# Reaching a target uniaxial stress in SiC (R3m) by adjusting the strain along [1-100] under uniaxial stress

We seek the strain along [1-100] under uniaxial stress at which SiC (R3m) has a uniaxial stress of -5.14 GPa, to within 0.70 GPa. The answer comes from PBE calculations run in VASP 6.6.1. The accessible settings are limited to -1.5, -0.75, +0.75 and +1.5 %.

The first setting tried is -0.75 %. It gives -3.46 GPa.

The value so far is too high. It is known that more stretching needs more tensile stress. The next run therefore uses -1.5 %, which gives -6.98 GPa. The settings -1.5 % and -0.75 % are neighbours, and their results enclose the target of -5.14 GPa. Both fall outside the tolerance. Of the two, -0.75 % is closer, with -3.46 GPa. The target would be reached at about -1.11 % on a straight line between them.